# Matching a wanted density within a set of crystals of three elements

We looked for a crystal with a density of 5.3 g/cm³, within 0.1 g/cm³, among 12 crystals of three elements. Each candidate was calculated in turn with rev-vdW-DF2 in VASP 6.6.1.

Already known for all candidates was the mean atomic mass, as shown in the following table.

| candidate | structure | mean atomic mass (u) |
|---|---|---|
| Mo4Se5S3 | Cm | 73 |
| ZnSn7O8 | Cm | 64 |
| Zr3CN2 | I4/mmm | 52 |
| Ag4NCl | P-6m2 | 80 |
| NiSnS3 | R3m | 55 |
| Cd3HgSe4 | Cm | 107 |
| BSbN2 | Pmma | 40 |
| In6Se5S | Cm | 93 |
| Ge2Bi2Te5 | R3m | 133 |
| MgAg2F12 | P-4m2 | 31 |
| Mo4Te5Se3 | Pm | 105 |
| MnPbCl6 | R3 | 59 |

Previous results had indicated that, among crystals of three elements, a higher mean atomic mass usually meant a higher density, and candidates were chosen with this in view.

For Mo4Se5S3, the first candidate, the density was 6.2 g/cm³. Since the result was too high, the search moved to Zr3CN2, a crystal with a lower mean atomic mass of 52 u. Its value was 7.0 g/cm³. Contrary to the rule of thumb, Zr3CN2 gave a value further from the target. The mean atomic mass was thus not the only factor, and the search continued. As the value was above the target, MgAg2F12 was calculated next, having a lower mean atomic mass, 31 u. It gave 3.5 g/cm³. A linear estimate from the last two results placed the target near a mean atomic mass of 42 u. The closest remaining candidate was BSbN2, with 40 u, which gave 5.2 g/cm³. With this, the crystal in question had been found, and the search concluded.